A minimum optical phonon frequency of 102 cm⁻¹, within 5 cm⁻¹, is sought among 8 crystals of space group P-4m2 that contain germanium. For this purpose, the candidates are calculated individually with tblite 0.8.0 at the GFN1-xTB level. Earlier calculations provide the mean nearest-neighbour distance of every candidate, as summarised in the table below.

```json
[
  {"candidate": "Ge3C", "mean nearest-neighbour distance (Å)": 2.2296},
  {"candidate": "SiGeSn2", "mean nearest-neighbour distance (Å)": 2.6191},
  {"candidate": "Si3Ge4Sn", "mean nearest-neighbour distance (Å)": 2.4782},
  {"candidate": "Si14GeSn", "mean nearest-neighbour distance (Å)": 2.4271},
  {"candidate": "SiGe3", "mean nearest-neighbour distance (Å)": 2.4800},
  {"candidate": "GeSnC14", "mean nearest-neighbour distance (Å)": 1.6538},
  {"candidate": "TaSi3Ge4", "mean nearest-neighbour distance (Å)": 2.4310},
  {"candidate": "Si2GeC", "mean nearest-neighbour distance (Å)": 2.1253}
]
```

Candidates were chosen with reference to earlier results for crystals of space group P-4m2 that contain germanium, which show that a larger mean nearest-neighbour distance mostly goes with a lower minimum optical phonon frequency.

The first candidate is SiGe3, for which a minimum optical phonon frequency of 70 cm⁻¹ is obtained. As the value falls short of the target, a candidate with a smaller mean nearest-neighbour distance is chosen, namely Si14GeSn (2.4271 Å), which yields 70 cm⁻¹. Since the value is too low, the search moves to a smaller mean nearest-neighbour distance. For Si2GeC, with 2.1253 Å, 155 cm⁻¹ is obtained. The straight line through the latest two results reaches the target near a mean nearest-neighbour distance of 2.3135 Å. Ge3C, whose mean nearest-neighbour distance of 2.2296 Å is the closest of the remaining candidates, is calculated next and gives 78 cm⁻¹. A mean nearest-neighbour distance between 2.1253 Å and 2.2296 Å is indicated by the search rule together with the results obtained so far. Since no untried candidate has a mean nearest-neighbour distance within these bounds, no further calculations were carried out. The closest result, 78 cm⁻¹, was obtained for Ge3C.